A shear modulus of 39 GPa, within 2 GPa, is sought among 11 crystals of space group P4/mmm. The shear modulus of each candidate is obtained separately from a SevenNet-0 calculation in SevenNet. The table below lists the volume per atom for each candidate, taken from earlier calculations.

```
candidate   volume per atom (Å³)
Ba2CoNiO5                 14.222
K2TaNbS6                  22.768
SrNb2PbO6                 13.719
Y2Al8Co                   18.005
BaSrNb2O6                 14.006
ScAl2GaSb4                24.558
NiPt2Ru                   14.012
Cs2SnPbF6                 22.855
BeNiPt2                   12.779
Mn2FeNi9                  11.200
HfVN2                     10.519
```

Earlier results for crystals of space group P4/mmm show that those with a larger volume per atom mostly have a lower shear modulus, and this guides the choice of candidates.

1. The search opens with NiPt2Ru, for which the result is 75 GPa.
2. Since the result lies above the target, the next candidate should have a larger volume per atom. The crystal Cs2SnPbF6, with 22.855 Å³, gives 16 GPa.
3. By a linear estimate from the last two results, the target corresponds to a volume per atom near 19.408 Å³. The closest remaining candidate is Y2Al8Co (18.005 Å³), which yields 33 GPa.
4. Since the result lies below the target, the next candidate should have a smaller volume per atom. The crystal Ba2CoNiO5, with 14.222 Å³, gives 38 GPa.

The result lies within the allowed deviation from the target, and this crystal ends the search.